## ScGa2InO6 (R3): finding the biaxial strain in the (0001) plane that gives the wanted density

The question is at which biaxial strain in the (0001) plane the density of ScGa2InO6 (R3) reaches 6.13 g/cm³, within 0.01 g/cm³. I answered it with calculations using PET-MAD-S 1.6 in UPET. As for the grid, it covers -1.5, -0.75, 0, +0.75 and +1.5 % and nothing in between, since no other settings could be run.

The first run, at +0.75 %, gives 6.02 g/cm³.

Given that stretching a crystal usually lowers its density and that the result is too low, 0 % is next. That run returned 6.07 g/cm³.

From a linear estimate through the last two runs, the target should be near -0.90 %. The closest available setting, -0.75 %, gives 6.13 g/cm³.

With that, the target is met within tolerance and no further runs are needed.